### Finding the biaxial strain in the (0001) plane at which BAs (wurtzite) reaches a target minimum direct gap

At which biaxial strain in the (0001) plane does the minimum direct gap of BAs (wurtzite) come to 2.28 eV, within 0.05 eV? This was determined from PBE calculations in VASP. Within this study, runs can be made at -2, -1, 0, +1 and +2 % and at no other setting.

A first calculation at 0 % results in 2.05 eV. The value falls short of the target, and with a single run the direction is unknown. At −1 %, a second calculation gives 2.29 eV. The result agrees with the target of 2.28 eV within the tolerance, so the search stopped here.